# A search among crystals of space group P3m1 for a prescribed density

Calculations with PBEsol in GPAW 26.7.0 are used to identify which of 11 crystals of space group P3m1 has a density of 5.32 g/cm³, within 0.30 g/cm³. The candidates are treated one at a time.

For all candidates, the mean atomic mass is available beforehand. The values are as follows.

<table>
<tr><th>candidate</th><th>mean atomic mass (u)</th></tr>
<tr><td>TiC</td><td>29.9</td></tr>
<tr><td>BaSiBH</td><td>44.3</td></tr>
<tr><td>InCoAu2</td><td>141.9</td></tr>
<tr><td>HfNb5Ge3C3</td><td>74.7</td></tr>
<tr><td>MgGeSb2</td><td>85.1</td></tr>
<tr><td>W4MoAs4C</td><td>114.3</td></tr>
<tr><td>GeSn5</td><td>111.0</td></tr>
<tr><td>AgRhRu2</td><td>103.2</td></tr>
<tr><td>Si5Pb3C4</td><td>67.5</td></tr>
<tr><td>MgCd2Hg3Se6</td><td>110.4</td></tr>
<tr><td>CuAgI2</td><td>106.3</td></tr>
</table>

Within crystals of space group P3m1, earlier results show a higher density mostly accompanying a higher mean atomic mass, which guides the selection.

Starting with BaSiBH, the calculation gives a density of 4.74 g/cm³. This is too low, so a crystal with a higher mean atomic mass is taken next: HfNb5Ge3C3, whose mean atomic mass is 74.7 u. It gives 7.34 g/cm³. As the value exceeds the target, the next candidate is chosen with a lower mean atomic mass. This is Si5Pb3C4 (67.5 u), which yields 6.61 g/cm³. The search ends here without a match. Taken together with the guiding rule, the results so far place the mean atomic mass of the wanted crystal between 44.3 u and 67.5 u, yet none of the untried candidates falls in this interval. The closest result, obtained after three runs, was that of BaSiBH, at 4.74 g/cm³.